At what biaxial strain in the (11-20) plane does the minimum direct gap of Se (P3_221) come to 0.21 eV, within 0.01 eV? To find out, we ran PBE+D3(BJ) calculations in GPAW with local orbitals at several settings. The settings open to us are 0, +1.2, +2.4 and +3.6 %, and no runs are possible in between.

The first run, at 0 %, gives 0.49 eV.
Since the extreme setting we began with gave a value that was too high, the search could only proceed in one direction. Running +2.4 % next gave 0.27 eV.
The linear estimate from the last two runs is about +3.1 %. The closest setting we can use is +3.6 %, which yields 0.21 eV.
This meets the tolerance, and the search is finished.